**Adjusting shear strain between [110] and [001] to reach a given minimum direct gap in C (diamond)**

This search finds the shear strain between [110] and [001] for which C (diamond) reaches a minimum direct gap of 5.91 eV, with a tolerance of 0.04 eV. Runs use MS2 in GPAW 26.7.0. Before the calculations, each structure was relaxed with PBEsol. Permitted settings for the runs are 0, +1.5, +3 and +4.5 %. Intermediate values are not available.

At 0 %, the result is 6.68 eV. The first run already used a setting at the end of the range, and its value came out too high. That leaves only the settings on one side of it, so the next run uses +1.5 %. It gives 6.43 eV. A straight-line estimate gives about +4.6 %. The nearest setting, +4.5 %, yields 5.90 eV. The result lies within the tolerance, and no further runs are needed.